## Finding the thickness of a film with (11-20) faces at which RbSrCO3F (P-6m2) reaches a set ionisation energy

The task is to find the thickness of a film with (11-20) faces at which RbSrCO3F (P-6m2) has an ionisation energy of 6.48 eV, within 0.01 eV. The runs use HSE06 in VASP. All structures come from an earlier relaxation with r2SCAN, a different method. Only the following settings are available: 5.3, 7.9, 10.5 and 13.2 Å.

Run one is made at 10.5 Å and gives 6.53 eV. Since the value is too high and a single run gives no direction, a second run follows at 13.2 Å, with 6.55 eV. The value moved away from the target. Going the other way, to 5.3 Å, gives 6.38 eV. Since the target falls between the values at 5.3 Å and 10.5 Å, 7.9 Å is tried, giving 6.48 eV. The search therefore ends here, after four runs, with a result close enough to 6.48 eV.